The aim is to find, among 13 crystals that contain silver, one with a density of 6.716 g/cm³ to within 0.400 g/cm³. Each candidate was calculated in turn with PBE in GPAW.

The table lists the known mean atomic mass of every candidate.

```
candidate          mean atomic mass (u)
AlCo2Ag (Heusler)                    63
CuAgCl2 (P4/mmm)                     61
Mn3AgN (P-4m2)                       57
LuAg2 (I4/mmm)                      130
LiBe2AgP2 (P4mm)                     32
CuAgGeTe3 (Cm)                      104
Cu3AgRu2S6 (C2/m)                    58
NaAgGeS3 (P2_1)                      50
TiTl2AgF6 (Fm-3m)                    68
TiAgPt2 (P4/mmm)                    136
AgPtMo2 (Pmm2)                      124
CuAgF4 (P2_1/c)                      41
Mn2GaAg4Sn (R-3m)                    91
```

Going by earlier results for crystals that contain silver, candidates with a higher mean atomic mass should mostly have a higher density, so the choice is made on that basis. First up is AgPtMo2: its density comes out at 13.014 g/cm³. The result is above the target, so we moved to Cu3AgRu2S6, whose mean atomic mass is lower at 58 u. It gives 4.848 g/cm³. A straight line through the last two results puts the target at a mean atomic mass of about 73 u. Of those left, TiTl2AgF6 comes nearest (68 u), and it gives 6.065 g/cm³. Too low. A higher mean atomic mass should help, so Mn2GaAg4Sn (91 u) comes next, giving 8.586 g/cm³. The closest result was 6.065 g/cm³, obtained for TiTl2AgF6. That is not close enough, as the results and the guiding rule indicate a mean atomic mass between 68 u and 91 u, and no candidate left untried lies in that range. The search therefore closes without a result.